The question here is at which thickness of a film with (010) faces the minimum direct gap of ZnCd3Se4 (Cm) reaches 2.1 eV, within 0.1 eV. We'll answer it with PBEsol+D3(BJ) calculations in SIESTA. The atomic positions and cells were relaxed with PBEsol first. The runs are limited to 4.2, 6.3, 8.4 and 10.5 Å, with nothing in between.

We start at 8.4 Å and get 1.9 eV.
That's too low, and from one run we can't tell which way to go, so we try 4.2 Å. It gives 2.6 eV.
The target lies between the results at 4.2 Å and 8.4 Å, so we try 6.3 Å, which sits between them. It gives 2.1 eV.
That's within the tolerance of the target, so we can stop here.

The table below lists every run described so far, in the order it was made.

```
thickness (Å)	minimum direct gap (eV)
8.4	1.9
4.2	2.6
6.3	2.1
```